**Finding the right share of Sc replaced by In for a chosen lattice parameter c in YSc2N3 (Cmcm)**

The goal is a lattice parameter c of 4.803 Å for YSc2N3 (Cmcm), give or take 0.010 Å. The question is what share of Sc replaced by In gets there. We use PBE calculations in the unnamed code to find out. Runs were possible at a fixed set of settings only. These were 0, 25, 50, 75 and 100 %.

We start at 0 %. The result is 4.678 Å.

The first run sat at one end of the range of settings, and its value was too low. That leaves only settings on one side. The next run uses 25 %. It gives 4.722 Å.

A linear estimate from the last two results points to about 71 %. We run the closest setting, 75 %, and get 4.849 Å.

A straight line through the last two runs hits the target at about 57 %. The nearest available setting is 50 %. It gives 4.805 Å.

That meets the target of 4.803 Å, so the search is over.